# Which pressure gives InCuAgSn (Pm) the density we want?

I want the density of InCuAgSn (Pm) to come to 8.130 g/cm³, within 0.010 g/cm³, and I search for the pressure that achieves this with PET-OMat-S calculations in UPET. I can only run the calculations at 0, 0.5, 1 and 2 GPa, so the answer must be picked from these settings.

I start at 2 GPa and get 8.262 g/cm³. The value so far is too high. Since pressure raises the density, I know which side to search on, and I try 0.5 GPa next. It gives 8.054 g/cm³. The linear estimate from the last two runs is about 1.05 GPa. I use 1 GPa, the nearest available setting, which gives 8.128 g/cm³. The result lies within the tolerance, so I am done after three runs.